Looking through germanium-doped crystals for a given substitution energy

I am looking for a crystal among 14 germanium-doped crystals whose substitution energy is 1.2 eV, within 0.2 eV. Each candidate is calculated in turn with PET-OMat-S+D3(BJ) in UPET 0.3.1.

The change in volume per atom of each candidate is known from earlier calculations and is listed below.

| candidate | crystal structure | defect | change in volume (%) |
|---|---|---|---|
| Si4SnC5 | R3m | Ge-doped, cell of 40 atoms | −1.7 |
| Al3BSb2As2 | Pmm2 | Ge-doped, cell of 32 atoms | 2.9 |
| Si3N4 | P6_3/m | Ge-doped, cell of 28 atoms | 1.5 |
| Al2AsP | R3m | Ge-doped, +0.5% biaxial strain in the (0001) plane, cell of 28 atoms | 0.0 |
| Sc3AlN4 | R-3m | Ge-doped, cell of 32 atoms | 0.3 |
| InAlN2 | Pmc2_1 | Ge-doped, +0.8% biaxial strain in the (001) plane, cell of 32 atoms | −1.0 |
| Si2N2O | Cmc2_1 | Ge-doped, cell of 40 atoms | 1.8 |
| AlGa5Sb2As4 | Cm | Ge-doped, cell of 24 atoms | 0.4 |
| Ga2TeSe | P6_3mc | Ge-doped, cell of 32 atoms | −0.1 |
| B2SbAs | R3m | Ge-doped, cell of 28 atoms | −1.9 |
| GaInTeSe | P3m1 | Ge-doped, cell of 32 atoms | 0.0 |
| Ga2In2Se3S | P3m1 | Ge-doped, cell of 32 atoms | 0.2 |
| Al3Sb2As | P3m1 | Ge-doped, cell of 36 atoms | −1.1 |
| Al2In3As3P2 | R3m | Ge-doped, cell of 30 atoms | −1.3 |

The choice is guided by earlier results for germanium-doped crystals. In these, crystals with a larger change in volume per atom mostly also have a higher substitution energy. Ge-doped Si4SnC5 is calculated first and gives −1.8 eV. Since the value is too low, a larger change in volume per atom is needed. Ge-doped Sc3AlN4 has 0.3 % and gives 3.1 eV. A straight line through the last two results puts the target at a change in volume per atom of about −0.5 %. Of those left, Ge-doped Ga2TeSe comes nearest (−0.1 %). It gives 0.8 eV. The value falls short, so I move to Ge-doped Al2AsP, where the change in volume per atom is larger (0.0 %). It gives 1.2 eV. The search is complete after four runs, since this crystal is the one that was looked for.